At which pressure does the minimum direct gap of AlP (zinc blende) reach 3.75 eV, within 0.02 eV? We answer this with RPBE+D3 calculations in VASP 6.6.1. Runs are only possible at the settings 0, 1.5, 3 and 6 GPa.

The search begins at 0 GPa, with a result of 3.36 eV. Since the first run already sat at the end of the range and fell short of the target, only settings on one side are left. Next is 1.5 GPa: 3.50 eV. A straight line through the last two runs reaches the target at about 4.2 GPa. The nearest available setting is 3 GPa, which gives 3.64 eV. This moves toward the target without reaching it. Going on to 6 GPa gives 3.74 eV. With this result inside the tolerance, the search is complete.

For reference, the runs described above are listed here in order of execution.

<table>
<tr><th>pressure (GPa)</th><th>minimum direct gap (eV)</th></tr>
<tr><td>0</td><td>3.36</td></tr>
<tr><td>1.5</td><td>3.50</td></tr>
<tr><td>3</td><td>3.64</td></tr>
<tr><td>6</td><td>3.74</td></tr>
</table>